We search 14 crystals that contain germanium for a density of 9.4 g/cm³, within 0.3 g/cm³. Each candidate needs its own calculation. These use r2SCAN in the unnamed plane-wave code. The mean atomic mass is already known for each candidate. The table lists it.

```
candidate	structure	mean atomic mass (u)
Nb3CoPd2Ge3	Amm2	85.38
AlInSiGeO7	P1	32.23
Ru2SiGe3	P3m1	74.69
ZnGeO3	R3c	37.20
HfSiGe2O8	Cmm2	39.99
Ru4SiGe	Pmn2_1	84.17
Ca2Ge	antifluorite	50.93
CaGe2	R-3m	61.78
Hf4PdPt3Ge4	P-43m	141.34
Pd2Ir2SiGe	P-6m2	116.33
TiGe	R-3m	60.25
CdCuGe2P4	I-4	55.64
Sc2Ge	P6_3/mmc	54.18
MoGeC2	R3m	48.15
```

Among crystals that contain germanium, a higher mean atomic mass mostly goes with a higher density. This is known from earlier results. It guides the choice of candidates.

First comes CaGe2. The calculated density is 4.3 g/cm³. Too low. We move to a higher mean atomic mass and choose Pd2Ir2SiGe (116.33 u). The result is 13.7 g/cm³. A linear estimate from the last two results points to a mean atomic mass near 91.38 u. The closest remaining candidate is Nb3CoPd2Ge3 (85.38 u). The result is 9.3 g/cm³. The result is close enough to the target. This crystal is the answer.